The task is to find, among 10 point defects in crystals that contain iron, one with a substitution energy of 1.693 eV, to within 0.100 eV. Each candidate needs its own HSE06 calculation in the unnamed plane-wave code.

Previous calculations supply the distance to the site's neighbours of all candidates, listed below.

```json
[
  {"candidate": "MnFe2O4", "crystal structure": "spinel", "defect": "Pt-doped, cell of 28 atoms", "mean distance to neighbours (Å)": 2.012},
  {"candidate": "FeCo2Si", "crystal structure": "Heusler", "defect": "Sn-doped, cell of 32 atoms", "mean distance to neighbours (Å)": 2.535},
  {"candidate": "TiFe4Si3", "crystal structure": "P4/mmm", "defect": "P-doped, cell of 32 atoms", "mean distance to neighbours (Å)": 2.333},
  {"candidate": "Nb2FePtSn2", "crystal structure": "I-42d", "defect": "P-doped, cell of 24 atoms", "mean distance to neighbours (Å)": 2.754},
  {"candidate": "BiFeO3", "crystal structure": "R3c", "defect": "As-doped, cell of 40 atoms", "mean distance to neighbours (Å)": 2.193},
  {"candidate": "Fe", "crystal structure": "fcc", "defect": "Sb-doped, cell of 27 atoms", "mean distance to neighbours (Å)": 2.686},
  {"candidate": "AlFeCo2", "crystal structure": "Heusler", "defect": "Mn-doped, cell of 32 atoms", "mean distance to neighbours (Å)": 2.546},
  {"candidate": "FeSi", "crystal structure": "CsCl type", "defect": "Sn-doped, cell of 32 atoms", "mean distance to neighbours (Å)": 2.447},
  {"candidate": "LiLa2FeO6", "crystal structure": "R-3", "defect": "Ir-doped, cell of 40 atoms", "mean distance to neighbours (Å)": 1.941},
  {"candidate": "FePt3", "crystal structure": "P4/mmm", "defect": "Ni-doped, cell of 32 atoms", "mean distance to neighbours (Å)": 2.751}
]
```

Past results for point defects in crystals that contain iron guide the search. In these crystals a larger distance to the site's neighbours mostly means a lower substitution energy.

The search begins with Sb-doped Fe. The calculation yields a substitution energy of 0.048 eV. The value is too low. Next is P-doped TiFe4Si3, whose distance to the site's neighbours of 2.333 Å is smaller, and the result is 1.854 eV. The last two points suggest, on a straight line, a distance to the site's neighbours of roughly 2.364 Å. Among the remaining crystals Sn-doped FeSi is closest, at 2.447 Å. Its result is 3.477 eV. With Sn-doped FeSi, the value moves the wrong way. The distance to the site's neighbours does not tell the whole story, so you keep searching. To bring the value down, you take Mn-doped AlFeCo2, with a larger distance to the site's neighbours (2.546 Å), and obtain 0.867 eV. A linear estimate from the last two results points to a distance to the site's neighbours near 2.515 Å. The closest remaining candidate is Sn-doped FeCo2Si (2.535 Å), which yields 1.747 eV. That matches the target of 1.693 eV, and the search ends after five runs.